Selecting from crystals that contain selenium by maximum zone-centre phonon frequency without LO shift

Calculations with SevenNet-l3i5 in SevenNet 0.13.0 are used to search 11 crystals that contain selenium. The target is a maximum zone-centre phonon frequency without LO shift of 361.94 cm⁻¹, with a tolerance of 10.00 cm⁻¹. One candidate is calculated at a time. For each candidate, the mean nearest-neighbour distance has already been calculated. We collect these values here.

| candidate | structure | mean nearest-neighbour distance (Å) |
|---|---|---|
| Tl3Se3N | R3m | 2.4564 |
| Na3CaLaSe4 | P-43m | 2.8773 |
| Ba2SnPbSe6 | P4/mmm | 2.8664 |
| Mg3ZnSe4 | P4/mmm | 2.7161 |
| Ga4TeSeO4 | Cmmm | 2.2256 |
| Y2Si2Se7 | C2/m | 2.3901 |
| ZnCdTeSe | P3m1 | 2.6402 |
| LiAlFe4Se8 | F-43m | 2.4245 |
| In2BiSe4 | P4/nnc | 2.6881 |
| Na3CaLuSe4 | P-43m | 2.7863 |
| Ag4Sb4Se7S | R3m | 2.8327 |

Earlier results for crystals that contain selenium show a pattern. Those with a larger mean nearest-neighbour distance mostly have a lower maximum zone-centre phonon frequency without LO shift. This guides the choice of candidates.

A first calculation, for Ba2SnPbSe6, gives a maximum zone-centre phonon frequency without LO shift of 212.17 cm⁻¹. The value is too low. A smaller mean nearest-neighbour distance is called for, so ZnCdTeSe comes next (2.6402 Å). The result is 175.12 cm⁻¹. Contrary to the guide, ZnCdTeSe took us further from the target. Evidently the mean nearest-neighbour distance does not decide everything. We go on. As the result lies below the target, the search continues with Ga4TeSeO4, where the mean nearest-neighbour distance is smaller at 2.2256 Å, and obtains 538.92 cm⁻¹. Drawing a straight line through the last two points, we expect the target at a mean nearest-neighbour distance of roughly 2.4273 Å. We take LiAlFe4Se8 (2.4245 Å), the nearest remaining. The result is 390.36 cm⁻¹. On a linear estimate, the target corresponds to a mean nearest-neighbour distance of about 2.4626 Å. The nearest remaining candidate is Tl3Se3N, with a mean nearest-neighbour distance of 2.4564 Å. It yields 363.76 cm⁻¹. This crystal meets the requirement, and the search ends.